# Locating a required minimum direct gap among sheets that contain tellurium

Problem: 13 sheets that contain tellurium are candidates for a minimum direct gap of 1.03 eV, within 0.03 eV. We calculate them one by one with PBE+D3(BJ) in VASP. Below, mean nearest-neighbour distance for each candidate, taken from earlier calculations.

| candidate | form | mean nearest-neighbour distance (Å) |
|---|---|---|
| InTe | parallel, Te over In | 2.83 |
| GaTlTeSe | single layer | 2.66 |
| Sb2Te2Se | parallel, Se over Te | 2.95 |
| Bi4Sb2Te6Se3 | 2 layers | 2.99 |
| Bi2Sb4Te7Se2 | single layer | 3.00 |
| WTeS | 5 layers | 2.52 |
| BiSbTe3 | turned 180°, Te over Sb | 3.05 |
| InBiTe2Se | parallel, Te over In | 2.96 |
| BiAsTeSe2 | turned 180°, Te over Se | 2.83 |
| WMoTe2Se2 | 2 layers | 2.61 |
| Bi2TeSe2 | parallel, Se over Se | 2.94 |
| GaTe | parallel, Te over a hollow | 2.56 |
| Bi3SbTe6 | 2 layers | 3.06 |

Guide: in earlier results for sheets that contain tellurium, the minimum direct gap is mostly smaller where the mean nearest-neighbour distance is larger.

First, GaTe. Its minimum direct gap comes out as 1.28 eV. This is too high, so a crystal with a larger mean nearest-neighbour distance comes next: GaTlTeSe, with a mean nearest-neighbour distance of 2.66 Å. It gives 1.33 eV. GaTlTeSe goes the wrong way, contrary to the rule of thumb. So mean nearest-neighbour distance is not the whole story. We go on. Since the value is too high, InTe follows, its mean nearest-neighbour distance being larger at 2.83 Å. It yields 1.02 eV. This crystal meets the tolerance and ends the search.